### Finding the pressure that gives ZrTiSe4 (P-4m2) the wanted density

Using PBEsol in the unnamed plane-wave code, I search for the pressure at which the density of ZrTiSe4 (P-4m2) equals 5.73 g/cm³, within 0.01 g/cm³. I can only run the calculation at the following settings: 0, 0.5, 1 and 2 GPa.

My first run is at 1 GPa. The result is 5.80 g/cm³.

My result is too high at this point. Since pressure raises the density, the next setting should be 0 GPa. It gives 5.74 g/cm³.

This is within the tolerance, so the search ends here.